Calculations with PBEsol in VASP were used to find at which strain along [001] under uniaxial stress the transverse strain of Ca3Pb (Cu3Au type) came to −0.34 %, within 0.04 %. Only -1.6, -0.8, +0.8 and +1.6 % were available as settings for the runs.

The search began at −0.8 %, which gave 0.21 %. At this point the result was too high. It is known that a crystal that is stretched in one direction usually shrinks across it, so the search moved to +0.8 %. This gave −0.19 %. The straight line through the two latest points met the target at about +1.40 %. At +1.6 %, the nearest available setting, the result was −0.35 %. That value was close enough to −0.34 %, and the search stopped there, having taken three runs.